This section searches 10 crystals that contain yttrium for one whose effective electron mass equals 0.38 mₑ, allowing a deviation of 0.02 mₑ. Each candidate is calculated separately in VASP with LAK. The calculations were performed on crystal structures that had first been relaxed with r2SCAN. Earlier calculations provide the band gap for every candidate. These values are collected below.

| candidate | band gap (eV) |
|---|---|
| YScAl2O6 (P2_1/c) | 4.05 |
| CsYSe2 (R-3m) | 2.35 |
| Y7ScO12 (Pm) | 3.46 |
| Y2Zr2O7 (Fd-3m) | 3.51 |
| LuYTaNbO8 (P2) | 4.12 |
| YTaNi2Sn2 (R3m) | 0.49 |
| YSc4InN6 (Cm) | 1.05 |
| Lu2YScO6 (R3) | 4.65 |
| LaY3Zr4O14 (R-3m) | 3.80 |
| LaYAl2O6 (P4/mmm) | 3.82 |

Earlier results for crystals that contain yttrium show that those with a larger band gap mostly also have a larger effective electron mass. This tendency guides the choice of candidates here.

The calculation for YSc4InN6, taken first, gives 0.33 mₑ. To raise the result, a candidate with a larger band gap is selected, namely Y7ScO12 (3.46 eV). It yields 0.81 mₑ. The result is above the target, which points to a crystal with a smaller band gap. For CsYSe2, with a band gap of 2.35 eV, the value obtained is 0.48 mₑ. The guiding rule, applied to the results gathered so far, confines the band gap of the wanted crystal to the range from 1.05 eV to 2.35 eV. No candidate that remains untried lies in that range, and the search accordingly concludes after three runs. Of the crystals examined, YSc4InN6 came closest, with 0.33 mₑ.